For Al2PN (R3m), the share of Al replaced by Si giving a lattice parameter a of 3.433 Å, within 0.002 Å, was sought. The runs used PBEsol in VASP. Runs were available for 0, 7.14, 12.5 and 25 %, and only for these.

The first run, at 12.5 %, gave 3.430 Å. The first value fell short of the target, and a second run at 0 % was needed to find the direction. It gave 3.447 Å. At 7.14 %, between 0 % and 12.5 %, where the target had been bracketed, the result was 3.434 Å. The result lay within the tolerance of the target, so no further runs were made.